At what share of Cd replaced by Ca does the volume per atom of CdO (rock salt) reach 13.341 Å³, to within 0.030 Å³? This question is addressed here by calculations with PET-OMAD-S in UPET 0.3.1. The set of settings at which calculations were possible is limited to 0, 25, 50, 75 and 100 %.

Calculated at 0 %, the value is 12.958 Å³.

A value that is too low at an extreme setting leaves only one direction open. Accordingly, 50 % was examined next, and it gave 13.209 Å³.

A linear estimate from the last two runs places the target near 76 %. The closest setting that can be used is 75 %, and there the value is 13.360 Å³.

With this result inside the tolerance, the search is complete after three runs.